Of 13 crystals that contain boron, the aim was to identify one with a volume per atom of 11.56 Å³, to within 0.40 Å³. The volume per atom was obtained with PBE in VASP 6.6.1, candidate by candidate.

For all candidates, the mean atomic mass had already been established. It is listed below.

```
candidate    structure  mean atomic mass (u)
Sc2CoIr5B2      P4/mbm                113.16
YNi4B           P6/mmm                 55.75
CoNiB2            Amm2                 34.81
Dy3Ni7B2      P6_3/mmc                 76.66
La3InB           Pm-3m                108.47
Dy2MnIr5B2      P4/mbm                136.27
YMnB3C            Pbam                 31.38
ScB3N4           P-43m                 16.68
Er3Mn3Co8B4     P6/mmm                 65.63
V3Al3B5       P6_3/mmc                 26.17
V5Mn2B7           Cmmm                 31.45
LaY3B4O12          R32                 32.04
Dy2CrBC           Pnma                 79.96
```

Previous results for crystals that contain boron indicated that the mean atomic mass and the volume per atom mostly rose together, with a higher mean atomic mass usually meaning a larger volume per atom. This informed the selection.

The first candidate was ScB3N4, whose volume per atom came out as 7.90 Å³.

Since the result was too low, the next candidate was chosen with a higher mean atomic mass. This was LaY3B4O12 (32.04 u), which gave 12.91 Å³.

A linear estimate from the last two results put the target near a mean atomic mass of 27.90 u. The closest remaining candidate was V3Al3B5 (26.17 u), which gave 11.30 Å³.

The search therefore ended with this crystal, which came within the tolerance of the target.